Which strain along [001] under uniaxial stress gives B3AsO6 (C2) an effective electron mass of 1.334 mₑ, within 0.006 mₑ? Calculations with GLLB-SC, carried out in GPAW, settle this. The crystal structures were relaxed beforehand with r2SCAN. The accessible settings are limited to 0, +1, +2 and +3 %.

Starting at +2 %, the calculation returns 1.425 mₑ.
The result lies above the target. A single run gives no direction, so the next run is at +1 %. This yields 1.388 mₑ.
A linear estimate based on the two most recent runs gives about −0.5 %. The nearest setting available is 0 %, and the result there is 1.337 mₑ.
With 1.337 mₑ at 0 %, the target is met. The search ended after three runs.